**Finding a crystal with a chosen minimum direct gap among crystals of space group Pmm2**

Which of 11 crystals of space group Pmm2 has a minimum direct gap of 1.0 eV, within 0.1 eV? To find out, the minimum direct gap was calculated for one candidate after another with PBE in VASP. The table below lists the volume per atom of each candidate, taken from earlier calculations.

```
candidate	volume per atom (Å³)
Zn2Hg2SeS3	24.2
BaTiSO2	18.3
Al2In2Sb3P	30.4
AlGaIn2AsP3	24.2
Al7GaAs4P4	22.2
B4SbAs2P	14.4
HfTi2Pb3O9	13.9
AlIn3P4	24.9
LiZr2AlO6	13.2
NaAgGeO3	14.9
Al3Ga3AsP5	21.3
```

Previous results indicate that, for crystals of space group Pmm2, those with a larger volume per atom tend to have a smaller minimum direct gap. I used this to select the candidates.

I began with Al3Ga3AsP5, which gives 1.5 eV. Since the result is too high, I moved to AlIn3P4, whose volume per atom is larger at 24.9 Å³, and this gives 1.0 eV. As this falls within the tolerance, this crystal is the one sought, and no further crystals were examined.